This search looks for the share of N replaced by O at which the lattice parameter c of TiTa2Nb2N5 (C2/m) comes to 6.9236 Å, to within 0.0010 Å. PET-MAD-S 1.6 calculations, run in UPET. The available settings are 0, 5, 10 and 20 %, and no others can be run.

Starting at 20 %: 6.9368 Å. Run one sat at the edge of the available settings and came out too high. With one side left to search, 10 % is next. Result: 6.9343 Å. Continuing past the last setting, 5 % gives 6.9241 Å. Close enough to the target of 6.9236 Å. Search finished.

Runs so far, in the order they were carried out:

```
share replaced (%),c (Å)
20,6.9368
10,6.9343
5,6.9241
```